For PdPt (P4/mmm), which thickness of a film with (110) faces gives a mean nearest-neighbour distance of 2.7013 Å? Within 0.0020 Å is close enough. Calculations with EAM in LAMMPS will tell. Only a fixed set of settings is allowed: 5.8, 9.7, 13.6 and 17.5 Å.

Run one, at 5.8 Å, returns 2.6718 Å. The first setting was the outermost one available. Its value was too low. So the remaining choices all lie on one side. We try 9.7 Å next and obtain 2.6870 Å. That step went the right way but not far enough. We go further, to 17.5 Å. This gives 2.7104 Å. Since the target falls between the values at 9.7 Å and 17.5 Å, we pick 13.6 Å next. It yields 2.7016 Å. That lies within the tolerance. The search is complete after four runs.